Finding the pressure that gives TiCu (P4/nmm) a chosen volume per atom

The volume per atom of TiCu (P4/nmm) is to be brought to 14.13 Å³, within 0.03 Å³, by varying the pressure. Each run is a MACE-MPA-0 calculation in MACE 0.3.16. Runs are possible only at the following settings: 0, 1.5, 3, 4.5 and 6 GPa.

A first run at 4.5 GPa yields 13.99 Å³. 3 GPa is chosen next, because the value is too low and pressure lowers the volume per atom. It gives 14.12 Å³. That is within the tolerance. The search stops here, after two runs.